At which share of Ca replaced by Mg does the lattice parameter a of CaO (rock salt) reach 4.85 Å, within 0.03 Å? Calculations with PBE in SIESTA are used to find it. The choice of setting is restricted to 0, 25, 50, 75 and 100 %.

The first run, at 75 %, gives 4.47 Å.

Too low. To find the direction, a second run follows at 100 %, giving 4.28 Å.

The last two results, joined by a straight line, reach the target at about 25 %. At 25 %, the nearest available setting, the result is 4.74 Å.

A linear estimate from the last two runs puts the target near 7 %. The next run is at 0 %, the closest setting available, and gives 4.84 Å.

This matches the target within tolerance. Four runs in total.